**Searching crystals of space group Cmm2 that contain sulfur for a chosen volume per atom**

In this example we search 11 crystals of space group Cmm2 that contain sulfur for one with a volume per atom of 19.83 Å³, within 0.50 Å³. Each candidate's volume per atom is calculated in turn with PET-OMat-S in UPET 0.3.1. The mean atomic mass is already known for all the candidates. It is listed below.

| candidate | mean atomic mass (u) |
|---|---|
| FeCu3Se2S2 | 58.6 |
| Zn3CdTeSe2S | 78.3 |
| TaAg3Te2S2 | 103.0 |
| Rb4MoSe2S2 | 73.3 |
| In8Te6SeS | 112.2 |
| Zn6Cd2Te2SeS5 | 69.5 |
| Zn3CdSe2S2 | 66.3 |
| Li3NbTe2S2 | 54.1 |
| MgCd3Se2S2 | 72.9 |
| Mg3CdSe2S2 | 50.9 |
| Mg3Be3Cd2S8 | 36.3 |

Among crystals of space group Cmm2 that contain sulfur, a higher mean atomic mass has mostly gone with a larger volume per atom in earlier results, and this helps us decide what to try next.

First, Zn3CdTeSe2S: the calculation gives 25.64 Å³. The result is above the target, so the next candidate should have a lower mean atomic mass. We choose Mg3CdSe2S2, with 50.9 u, and get 25.68 Å³. With Mg3CdSe2S2, we have moved away from the target despite the rule of thumb. The mean atomic mass alone does not decide the result, and we carry on searching. We are above the target, so we go to Mg3Be3Cd2S8, whose mean atomic mass is lower at 36.3 u. This gives 20.17 Å³. That is close enough to the target of 19.83 Å³, so the search ends with this crystal.